Using PBE in GPAW, I calculate the effective electron mass of 12 crystals that contain chlorine one at a time until one reaches 0.279 mₑ within 0.020 mₑ. I took the structures from an earlier relaxation with PBEsol.

I list below the known band gap of the candidates, as obtained in earlier calculations.

| candidate | band gap (eV) |
|---|---|
| MnCdAg2Cl6 (R3) | 1.464 |
| Cs2Sn2Br3Cl3 (P4mm) | 0.757 |
| BaSr3Mg2P3Cl3 (Cm) | 0.565 |
| Cs2Ge2I3Cl3 (P-4m2) | 0.411 |
| Na3I2Cl (C2/c) | 3.722 |
| Cu4NCl (P-43m) | 0.953 |
| LiCuCl2 (Pmn2_1) | 1.707 |
| MnCdCu2Cl6 (R3) | 1.560 |
| Rb2Ge2Br3Cl3 (P-4m2) | 0.423 |
| Cs4Li2GaInCl12 (I4/mmm) | 0.927 |
| Cs2CdSnBr5Cl (Amm2) | 0.534 |
| LaYBr3Cl3 (P-6) | 3.504 |

In earlier results for crystals that contain chlorine, the effective electron mass was mostly larger when the band gap was larger. This guides the search.

First I calculate BaSr3Mg2P3Cl3 and get 0.316 mₑ.

That is too high, so I take a crystal with a smaller band gap next: Cs2CdSnBr5Cl, whose band gap is 0.534 eV. It gives 0.286 mₑ.

With this crystal the search is complete after two runs.